## Matching a set volume per atom for YGaN2 (P-4m2) by varying the pressure

The volume per atom of YGaN2 (P-4m2) is calculated at several values of pressure with PBEsol in VASP 6.6.1, until it reaches 13.726 Å³ to within 0.030 Å³. The settings open to calculation are limited to 0, 2.5, 5 and 7.5 GPa.

The initial calculation, at 0 GPa, returns 14.436 Å³.

At this stage the result is too high. It is known that pressure lowers the volume per atom, so the search moved to 5 GPa, which gave 13.954 Å³.

The last two runs, joined by a straight line, reach the target at approximately 7.4 GPa. The next run is therefore at 7.5 GPa, which gives 13.741 Å³.

The result is within the tolerance, and no further runs are needed.